The elastic constant C13 is to be calculated with PET-OMat-S in UPET 0.3.1, one crystal at a time, until one of 11 crystals that contain calcium is found with a value of 74.7 GPa, within 1.0 GPa.

The table below summarises the volume per atom for each candidate, taken from earlier calculations.

```
candidate             volume per atom (Å³)
CaLiGa (P-6m2)                       23.53
CaCdCu4Sn2S8 (P-42m)                 22.19
CaHgSn2 (P4/mmm)                     26.42
CaMg4Sc (P-6m2)                      25.67
CaCdGeSe3 (P-6)                      27.55
CaHgGeSe3 (P-6)                      32.38
BaCaMo2O8 (I-4)                      15.47
Ca2ScVO6 (P4/mmm)                    12.30
CaCdSn2 (P4/mmm)                     26.30
CaZnSn2 (P4/mmm)                     24.68
CaMg2N2 (P-3m1)                      13.42
```

Among crystals that contain calcium, a larger volume per atom has mostly gone together with a lower elastic constant C13 in earlier results. The search uses this as a guide.

Starting with BaCaMo2O8, the calculated elastic constant C13 is 42.1 GPa. Since the value is too low, the next crystal should have a smaller volume per atom. The choice is Ca2ScVO6, at 12.30 Å³, and it yields 75.4 GPa. This value satisfies the tolerance, and the search among the crystals stops with this one.